**Matching a wanted ionisation energy within a set of films that contain zinc**

We look for an ionisation energy of 7.223 eV, within 0.100 eV, among 12 films that contain zinc. Each candidate is calculated separately. The method is HSE06, the program VASP. The structures used here come from an earlier relaxation with PBEsol. For each candidate, earlier calculations provide the band gap. The following table collects them.

| candidate | crystal structure | film | band gap (eV) |
|---|---|---|---|
| ZnSnAs2(110) | I-42d | 6.2 Å | 0.47 |
| BaZnAsF(100) | P4/nmm | 8.4 Å | 1.78 |
| RbKZn2P2(11-20) | – | 8 Å, Rb at the surface | 2.04 |
| Zn3Hg3Te2Se4(100) | – | 11 Å, Te at the surface | 1.25 |
| ZnAlPS(11-20) | – | 13 Å, P at the surface | 2.57 |
| MgZnSe2(10-10) | P6_3mc | 10.6 Å | 2.50 |
| ZnBe3Se2S2(11-20) | R3m | 5.4 Å | 2.85 |
| Mg4ZnO5(100) | – | 9 Å, Mg at the surface | 1.21 |
| InGaZnO4(11-20) | R3m | 8.3 Å | 3.00 |
| Zn3CdHgS5(11-20) | R3m | 5.9 Å | 2.82 |
| Mg5ZnO6(010) | Cmmm | 19.0 Å | 3.95 |
| Zn3W3Se4O8(001) | – | 7 Å, Se at the surface | 0.70 |

Earlier results for films that contain zinc show a pattern. Those with a larger band gap mostly have a higher ionisation energy. We use this to choose the next candidate. Our first choice is MgZnSe2(10-10). The calculated ionisation energy is 6.675 eV. This lies below the target. So we move to a larger band gap. ZnBe3Se2S2(11-20) has 2.85 eV and gives 6.694 eV. This is too low. So we pick a crystal with a larger band gap: InGaZnO4(11-20), with 3.00 eV. It gives 7.197 eV. It is within the tolerance, so the search ends with this crystal.